Search of antimony-doped crystals for a target substitution energy

This memo records a search among 11 antimony-doped crystals for a substitution energy of 1.86 eV within 0.10 eV, calculating one candidate at a time with PBE+D3(BJ) in VASP 6.6.1. Known changes in volume per atom of the candidates, from earlier calculations, are as follows.

| candidate | crystal structure | defect | change in volume (%) |
|---|---|---|---|
| TiWTe2S2 | P-6m2 | Sb-doped, cell of 24 atoms | -0.160 |
| Mo4Se5S3 | P3m1 | Sb-doped, cell of 36 atoms | 0.807 |
| GeSeS | P3m1 | Sb-doped, cell of 27 atoms | 2.132 |
| TaMo3Te2S6 | P-6m2 | Sb-doped, cell of 36 atoms | -0.395 |
| Hf3Se2S4 | P-3m1 | Sb-doped, cell of 36 atoms | 0.429 |
| NbWMo2S8 | P3m1 | Sb-doped, cell of 36 atoms | 2.547 |
| WSeS | P6_3mc | Sb-doped, cell of 24 atoms | 1.002 |
| NbMoSe4 | P-6m2 | Sb-doped, cell of 24 atoms | 0.334 |
| ReMoTeS3 | P3m1 | Sb-doped, cell of 24 atoms | 0.046 |
| ZrSnSe4 | P2/m | Sb-doped, cell of 24 atoms | 0.819 |
| NbWTe2Se2 | P-6m2 | Sb-doped, cell of 24 atoms | 3.037 |

The choice of candidate follows a trend seen in earlier results for antimony-doped crystals. There, a larger change in volume per atom mostly comes with a higher substitution energy.

Sb-doped TiWTe2S2 is calculated first. Its substitution energy is 0.32 eV.

The last value is too low. Moving to a larger change in volume per atom, the next candidate is Sb-doped WSeS, with 1.002 %. It gives 2.15 eV.

From a straight line through the two latest results, the target corresponds to a change in volume per atom of about 0.818 %. The next candidate is Sb-doped ZrSnSe4, at 0.819 %, with a result of 1.20 eV.

The change in volume per atom window set by the results and the search rule, 0.819 % to 1.002 %, contains no untried candidate, so the search ends without a match. The closest result was for Sb-doped WSeS, which gave 2.15 eV.